The volume per atom of CdPb4Te5 (C2/m) should come to 30.62 Å³, within 0.20 Å³. The pressure that achieves this is sought with HSE06 in VASP. The available settings are 0, 1.5, 3, 4.5 and 6 GPa, and nothing in between can be run.

Starting at 0 GPa yields 33.19 Å³. The value so far is too high. Since pressure lowers the volume per atom, the next setting is 3 GPa. It gives 31.25 Å³. A straight line through the last two runs reaches the target near 4.0 GPa. The nearest available setting is 4.5 GPa, which gives 30.49 Å³. That is within the tolerance of the target, so the search ends.

Below, each run from the text above appears in sequence.

| pressure (GPa) | volume per atom (Å³) |
|---|---|
| 0 | 33.19 |
| 3 | 31.25 |
| 4.5 | 30.49 |